This page records a search for the share of Ga replaced by Al that brings the effective hole mass of GaInSeS (Pm) to 0.336 mₑ (tolerance 0.004 mₑ), using r2SCAN+D4 in VASP 6.6.1. I used structures that had already been relaxed with PBE+D3(BJ). I have 25, 50, 75 and 100 % to choose from when setting up runs, and nothing in between.

The first run, at 100 %, gives 0.419 mₑ. The next run uses 50 % and gives 0.363 mₑ. I chose it because the first run, made at the extreme setting, gave a result that was too high, so only settings on one side were left.

From a linear estimate over the last two runs, the target should be near 26 %. The nearest setting I can use is 25 %: 0.338 mₑ. The target of 0.336 mₑ is met within the tolerance, and the search stops.